At what biaxial strain in the (0001) plane does the strain normal to the plane of Al2SbAs (R3m) reach 0.4 %, within 0.1 %? We answer this with PBE+D3 calculations in CP2K. Runs are limited to -1.6, -0.8, +0.8 and +1.6 %, and no intermediate settings are available.

A first calculation is made at +1.6 % and gives -0.8 %. Physically, a crystal that is stretched in a plane usually gets thinner across it. As the value so far is too low, the next run was made with +0.8 %, which yields -0.4 %. A straight line through the last two runs reaches the target at about -0.80 %. The nearest available setting is -0.8 %, which gives 0.4 %. The result is within the tolerance of the target value, so no further runs are needed.